### Target minimum direct gap of GaAlN2 (P-4m2): search over biaxial strain in the (001) plane

At which biaxial strain in the (001) plane does the minimum direct gap of GaAlN2 (P-4m2) reach 3.51 eV, within 0.01 eV? This is determined by calculations with LAK in VASP. No settings other than 0, +0.8, +1.6 and +2.4 % were considered in the calculations.

A first run is made at +1.6 %. It gives 3.56 eV. The result lies above the target. To find the direction, a second run is performed at 0 %, which yields 3.64 eV. A linear estimate through the last two results gives about +2.60 %. The closest available setting, +2.4 %, is used next and yields 3.51 eV. This value lies within the tolerance, so the search was concluded after three runs.